### Finding a target band gap among crystals of four elements

We calculate the band gap of 14 crystals of four elements one by one with G0W0@PBE in VASP 6.6.1 until one lands within 0.1 eV of 3.1 eV. These calculations use structures previously relaxed with PBEsol. Below, the table shows the mean atomic mass already available for all candidates.

| candidate | mean atomic mass (u) |
|---|---|
| Zn2Sn2SeS3 (P3m1) | 67.92 |
| KTi2BiO6 (P4/mmm) | 43.98 |
| Na2SnAs2S6 (P-3) | 46.08 |
| ZrHfTeO3 (Pmm2) | 74.22 |
| GaTlTeSe (Ima2) | 120.17 |
| ZrHf2SnO8 (Pmm2) | 57.91 |
| Ga4SbAs2P (P-42m) | 72.68 |
| BaSn2PbO6 (Amm2) | 67.79 |
| Mg2VBO6 (R3) | 20.64 |
| VCd2BO6 (R3) | 38.26 |
| TiPbSO2 (P4mm) | 63.83 |
| SrTi2PbO6 (P4mm) | 48.65 |
| Sc2GaInO6 (P-3m1) | 37.04 |
| GaIn3As2P2 (Amm2) | 78.25 |

Earlier results for crystals of four elements show that a higher mean atomic mass mostly goes with a smaller band gap. This guides the choice of the next candidate.

The first calculation, for Ga4SbAs2P, returns a band gap of 0.8 eV.

Below target. Next comes Sc2GaInO6, with a lower mean atomic mass (37.04 u), and the result is 3.5 eV.

A straight line through the last two results puts the target at a mean atomic mass of about 42.32 u. The closest remaining candidate is KTi2BiO6, at 43.98 u, and it gives 3.1 eV.

The result lies within the tolerance, so this is the crystal we look for, found after three runs.